The question considered here is at which share of Pb replaced by Cd the mean nearest-neighbour distance of PbTe (rock salt) reaches 3.1162 Å, to within 0.0100 Å. It is answered by calculations with PBEsol in the unnamed code. Calculations can be performed only at the following settings: 0, 25, 50, 75 and 100 %.

A first calculation at 0 % yields 3.2216 Å.

A value that is too high at the extreme setting used first confines the search to one side. Accordingly, the next run is made at 50 % and gives 3.1104 Å.

The deviation from the target is within the tolerance, and the search ends here.

An interpolation between the runs places the exact value of 3.1162 Å at approximately 47.4 %.